**Searching over biaxial strain in the (0001) plane for a target density in MgSiAsP (R3m)**

The aim here is to find the biaxial strain in the (0001) plane that gives MgSiAsP (R3m) a density of 3.088 g/cm³, within 0.010 g/cm³. I ran the calculations with PBEsol in VASP 6.6.1. The available settings are -3, -1.5, 0, +1.5 and +3 %. No runs are possible between or beyond these values.

At 0 %, the first run gave 2.961 g/cm³. The current value is too low. Stretching a crystal usually lowers its density, so I chose -1.5 % as the next setting. It gave 3.026 g/cm³. A linear estimate from the last two runs points to about -2.9 %. I used -3 %, the closest available setting, and it gave 3.091 g/cm³. Since this lies within the tolerance, no further runs were needed. The search took three runs in total.